### A screen of crystals of four elements by volume per atom

To find a crystal with a volume per atom of 14.867 Å³, within 0.600 Å³, candidates from a set of 11 crystals of four elements are calculated one by one. The calculations use r2SCAN in VASP. The following table shows the mean atomic mass of all candidates, known in advance.

```
candidate    structure  mean atomic mass (u)
ScInAu2S4       P222_1                  85.2
BaCaHf2O6         I4mm                  63.0
Mg2ZnCdSe4          Cm                  67.8
RuWCN           P6_3mc                  77.7
MgTi2ZnO6         C2/c                  28.1
Au2SnBi2Sb        Pmm2                 175.4
ZnSn2PbO6           R3                  60.6
Nb4Co4Si3Ge      P-43m                  63.7
MgZn3CdO5          R3m                  41.3
TiTaV2Si4         Pmm2                  55.4
GaSbAsP            R3m                  74.3
```

Within crystals of four elements, previous results show a link between the two properties: a higher mean atomic mass mostly means a larger volume per atom. The next candidate is chosen with this in mind.

The first candidate is BaCaHf2O6, and its volume per atom comes out as 14.098 Å³. To bring the result up, the search picks a crystal with a higher mean atomic mass: Mg2ZnCdSe4 (67.8 u). It gives 25.904 Å³. Too high, so the next choice is Nb4Co4Si3Ge, whose mean atomic mass is lower (63.7 u). The result is 14.748 Å³. This is the crystal that was looked for, found after three runs.